### Setting biaxial strain in the (0001) plane so that Ga3InP4 (R3m) has the wanted mean nearest-neighbour distance

This search concerns Ga3InP4 (R3m): which biaxial strain in the (0001) plane gives a mean nearest-neighbour distance of 2.3680 Å, within 0.0020 Å? Each run is a PET-OMAD-S calculation in UPET. The settings available for the runs are -3, -1.5, 0, +1.5 and +3 %, and no others.

We start at 0 % and get 2.3739 Å. Our value is too high, and stretching a crystal usually moves its atoms apart. The search therefore moves to −3 %, where we get 2.3530 Å. The linear estimate from the last two runs puts the target near −0.8 %. We run at −1.5 %, the closest setting available, and get 2.3672 Å. The result matches the target within the tolerance, so we stop here.